### Searching crystals that contain rhenium for a target net spin moment per atom

Among 11 crystals that contain rhenium, we seek one whose net spin moment per atom equals 0.20 μB within 0.03 μB. The net spin moment per atom is computed with PBEsol in Quantum ESPRESSO, for a single candidate per run. For each candidate, the density of states near the Fermi level is known from previous calculations, as listed here.

| candidate | structure | DOS within 0.2 eV of the Fermi level (states/eV per atom) |
|---|---|---|
| Sr2NiReO6 | I4/m | 0.47 |
| Sr2MgReO6 | I4/m | 0.41 |
| Li4ReO4 | I4/m | 0.18 |
| Mg4ReN4 | P-43m | 0.53 |
| Mn3In2Re3C2 | Pmmm | 0.79 |
| InRePb2O6 | Fm-3m | 0.34 |
| Ba2MgReO6 | Fm-3m | 0.46 |
| Ba2TiReO6 | Fm-3m | 0.44 |
| Mn3In2Re3C2 | P4mm | 0.94 |
| GaCoRe2 | Heusler | 1.30 |
| Fe3Pd2Re3 | Amm2 | 0.87 |

The choice is guided by earlier results for crystals that contain rhenium. In those, crystals with a higher density of states near the Fermi level mostly show a larger net spin moment per atom.

The first candidate is Sr2MgReO6. Its net spin moment per atom comes out as 0.09 μB. The value falls short of the target. A candidate with a higher density of states near the Fermi level is Mg4ReN4 (0.53 states/eV per atom), and its result is 0.21 μB. This crystal is therefore the one we were looking for, and the search ends after two runs.